Finding the strain along [001] under uniaxial stress that gives Ti4HCl (P2/m) a wanted volume per atom

We want the volume per atom of Ti4HCl (P2/m) to come to 14.353 Å³, within 0.005 Å³, by changing the strain along [001] under uniaxial stress. Calculations with PBE in VASP show when it does. Only the settings 0, +0.5, +1 and +1.5 % are available for runs.

We start at +1 % and get 14.408 Å³. The value is too high. Since stretching a crystal usually gives it more volume, the next setting to try is +0.5 %, which gives 14.380 Å³. From the last two runs, a linear estimate puts the target at about +0.02 %. At 0 %, the nearest available setting, the result is 14.352 Å³. This is within the tolerance, so the search stops here.